# Choice of the pressure for a wanted band gap in LaYAl2O6 (P4/mmm)

For LaYAl2O6 (P4/mmm), a band gap of 3.240 eV is wanted, within 0.006 eV. The pressure that gives it is found from PBE calculations in Quantum ESPRESSO. For the structures, an earlier relaxation with PBEsol was used. No settings other than 0, 5, 10 and 20 GPa can be used for the runs.

The first run is made at 0 GPa. It gives 3.197 eV. Too low a value was returned by the first run. That run had been made at an extreme setting. For this reason the remaining candidates all lie on one side, and 10 GPa is taken next. The result is 3.256 eV. A straight line through the last two results points to about 7.3 GPa. The closest available setting, 5 GPa, gives 3.228 eV. The target of 3.240 eV is bracketed by 5 GPa and 10 GPa. These settings are neighbours, so nothing lies between them. Neither result is within the tolerance. 5 GPa gives the closest value, 3.228 eV. The estimate from a straight line between the two is about 7.1 GPa.